Which of the crystals that contain tantalum has the wanted density of states near the Fermi level

Task: pick out, from 12 crystals that contain tantalum, one with a density of states near the Fermi level of 1.486 states/eV per atom (within 0.050 states/eV per atom). The density of states near the Fermi level comes from PBEsol runs in GPAW, one crystal per run.

Each candidate's mean nearest-neighbour distance is already known from earlier work. Here they are.

| candidate | structure | mean nearest-neighbour distance (Å) |
|---|---|---|
| TaWSiC | C2/m | 2.2542 |
| TaRe2 | I4/mmm | 2.7184 |
| Zr3TaSi3Ge | Pmm2 | 2.6701 |
| Ta2CN | P4/mmm | 2.2049 |
| Ta3Nb3Al2 | Pmm2 | 2.6120 |
| TaInAs | C2 | 2.6630 |
| ZrTa | P-3m1 | 2.9489 |
| Ca2TaFeO6 | P4/mmm | 2.0540 |
| TiTa6 | R-3 | 2.8243 |
| TaAlCo | Cmmm | 2.6545 |
| TiTaGe2 | Cmmm | 2.5957 |
| ZrTaAlC | P-3m1 | 2.3813 |

For crystals that contain tantalum, earlier results link mean nearest-neighbour distance and density of states near the Fermi level. Where the mean nearest-neighbour distance is larger, the density of states near the Fermi level is mostly higher too. That steers the search.

First up is Ta3Nb3Al2, with a result of 1.371 states/eV per atom.

Too low. The next candidate should have a larger mean nearest-neighbour distance. We take Zr3TaSi3Ge (2.6701 Å), which gives 0.494 states/eV per atom.

The result for Zr3TaSi3Ge moved away from the target, against the rule of thumb. So the mean nearest-neighbour distance is not all that counts. We carry on. A larger mean nearest-neighbour distance should bring the value up. So we try ZrTa, at 2.9489 Å. The result is 1.512 states/eV per atom.

This crystal meets the target of 1.486 states/eV per atom. The search is complete.